### Search of crystals that contain cadmium for a wanted volume per atom

For 14 crystals that contain cadmium, the aim was to find one with a volume per atom of 31.12 Å³, within 0.60 Å³. The volume per atom was obtained one candidate at a time, with optB86b-vdW in VASP. For each candidate, the mean atomic mass, which was known beforehand, is given in the following table.

| candidate | structure | mean atomic mass (u) |
|---|---|---|
| Cd2SO | P3m1 | 68 |
| Na2CdSn | P6_3/mmc | 69 |
| Mn3CdTe4 | P-3m1 | 98 |
| Cd2TeSe | P-6m2 | 108 |
| CdHg3O4 | Pm | 97 |
| CdCN2 | R-3m | 38 |
| Cd3HgSe4 | P-43m | 107 |
| SrCd3O4 | Pm-3m | 61 |
| CdGeP2 | R3m | 62 |
| CdGeP2 | P-4m2 | 62 |
| CdO | rock salt | 64 |
| CdTe | P3_121 | 120 |
| LiCdAu6 | P4/mmm | 163 |
| Cd4TeSeS2 | P4mm | 90 |

The candidates were chosen with the help of earlier results for crystals that contain cadmium, in which a higher mean atomic mass mostly goes together with a larger volume per atom.

The first candidate taken was CdGeP2 (P-4m2), and its volume per atom came out as 22.94 Å³.

To bring the result up, Cd3HgSe4 was taken next, as its mean atomic mass of 107 u is higher. It gave 29.24 Å³.

A straight line through the last two results puts the target at a mean atomic mass of about 120 u. Of the candidates left, CdTe comes nearest (120 u), and it gave 31.27 Å³.

This agrees with the target of 31.12 Å³ within the tolerance, and the search was concluded with this crystal. In total, three runs were made.